Calculations with PET-OMat-S in UPET 0.3.1 are used to search 11 crystals of space group R-3m for one whose bulk modulus comes to 257.4 GPa, allowing a deviation of 6.0 GPa, with one candidate calculated at a time.

For each of the candidates, the volume per atom is known from previous calculations, as summarised in the table that follows.

```
candidate   volume per atom (Å³)
Zr3Mo2N5                    11.3
Ta7Cu6                      15.2
CoNi2Pt                     12.3
Sn8Te4SeS3                  29.1
Zr2VMn4W                    14.3
Ta7Ni6                      14.5
Cd4SnSe3S2                  23.4
Y6ScInN8                    14.1
Nb2Cu3Ag                    15.0
TiCdN2                      11.6
Ni4Rh                       11.6
```

Earlier results for crystals of space group R-3m show that those with a larger volume per atom mostly have a lower bulk modulus, and this trend guides the choice of candidates.

1. For the first candidate, Y6ScInN8, the result is 158.7 GPa.
2. Since this is too low, a crystal with a smaller volume per atom is taken next: TiCdN2, with a volume per atom of 11.6 Å³, which gives 183.7 GPa.
3. With the value too low, the next choice is Zr3Mo2N5, which has a smaller volume per atom of 11.3 Å³ and gives 255.9 GPa.

With this result, the crystal in question is identified as the one that was sought, after three runs in total.